Calculations with PBE in GPAW determine which strain along [100] under uniaxial stress brings the mean nearest-neighbour distance of Ge2SnPb (P-4m2) to 2.725 Å, within 0.001 Å. The available settings are restricted to -0.75, 0, +0.75 and +1.5 %.

The first run, at 0 %, gives 2.721 Å. +0.75 % is chosen next because the value so far is too low and stretching a crystal usually moves its atoms apart. It gives 2.723 Å. A straight line through the last two runs reaches the target at about +1.50 %. The nearest available setting is +1.5 %, which gives 2.725 Å. That lies within the tolerance, so no further run is needed. Total: three runs.